Selecting from crystals that contain zinc by effective electron mass

To find a crystal among 15 crystals that contain zinc with an effective electron mass of 0.30 mₑ, within 0.01 mₑ, the candidates were calculated one by one with r2SCAN, using VASP 6.6.1. Before the search, the minimum direct gap of every candidate was available from earlier work, and these values were tabulated as follows.

| candidate | minimum direct gap (eV) |
|---|---|
| Zn2GaAgSe4 (I-42m) | 1.250 |
| MgZn2O3 (Cm) | 1.964 |
| Zn3CdTeSeS2 (Cm) | 0.916 |
| Mg3Zn2Be3S8 (C2/m) | 2.265 |
| Zn3Al2SnO8 (Cm) | 2.371 |
| Zn7Te5SeS (Cm) | 1.493 |
| Zn7SeS6 (Imm2) | 2.390 |
| Zn2BeHg3S6 (Cm) | 0.907 |
| Mg3Zn3Cd2O8 (Cm) | 1.049 |
| ZnSnO3 (I4/mcm) | 1.216 |
| Zn2SnO4 (Pbam) | 1.993 |
| ZnCdSi4O10 (Amm2) | 3.983 |
| MgZn3O4 (I-42m) | 1.838 |
| ZnHgPbSe3 (P3m1) | 1.082 |
| MgZn2CdTe2Se2 (Cmm2) | 1.440 |

Previous results for crystals that contain zinc indicated that the minimum direct gap and the effective electron mass mostly rose together, with a larger minimum direct gap usually meaning a larger effective electron mass. This informed the selection.

1. Starting with ZnSnO3, the effective electron mass was found to be 0.19 mₑ.
2. The value fell short of the target, and MgZn3O4, whose minimum direct gap of 1.838 eV was larger, was calculated next. It gave 0.25 mₑ.
3. From the last two results, a straight line suggested a minimum direct gap of about 2.356 eV. Among those left, Zn3Al2SnO8 was nearest at 2.371 eV, and its result was 0.30 mₑ.

This was the crystal that had been sought, and the search ended there.